**Search over biaxial strain in the (001) plane for a target minimum direct gap of BeSO4 (I-4)**

Target: minimum direct gap of BeSO4 (I-4) equal to 11.461 eV, within 0.004 eV. The biaxial strain in the (001) plane needed is found from GLLB-SC calculations in GPAW. The crystal structures had been relaxed beforehand with PBEsol. No settings other than -2.4, -1.2, 0, +1.2 and +2.4 % can be run.

The search begins at -1.2 %, which gives 11.499 eV. The value is above the target. A second run at -2.4 % is made to find the direction and gives 11.518 eV. The last two runs, joined by a straight line, put the target near +1.2 %. At +1.2 %, the nearest available setting, 11.461 eV is obtained. This is within the tolerance, and the search ends.

All runs are collected below in the order performed.

| strain (%) | minimum direct gap (eV) |
|---|---|
| -1.2 | 11.499 |
| -2.4 | 11.518 |
| 1.2 | 11.461 |